We want to find the pressure that brings the lattice parameter c of AlGaCu2O4 (P2/m) to 5.996 Å, with a tolerance of 0.003 Å, using PBE+D3 calculations in CP2K. Only the settings 0, 2.5, 5, 7.5 and 10 GPa are open to calculation, so the search proceeds over this list alone.

Our first run is made at 0 GPa, and it gives 6.013 Å.
At this stage the value is too high. It is known that pressure usually shortens the lattice parameters, and so the setting 5 GPa should bring the value closer to the target. The run gives 5.978 Å.
If the last two results are joined by a straight line, the target falls at about 2.4 GPa. We calculate at 2.5 GPa, the available setting nearest to it, and get 5.995 Å.
The result is within the tolerance of the target, so we stop here, having made three runs.